We want the biaxial strain in the (001) plane that brings the minimum direct gap of CaF2 (fluorite) to 7.400 eV, to within 0.020 eV. Calculations with WC in SIESTA 5.4.2 are used to find it. The workflow can run calculations only at -1, 0, +1 and +2 %.

The search begins with a run at 0 %, which gives 7.574 eV. This is above the target, and one run does not show which way to go, so a second run is made at +1 %. It gives 7.413 eV. Since this is close enough to 7.400 eV, within the tolerance, no further runs are needed. The search took two runs in total.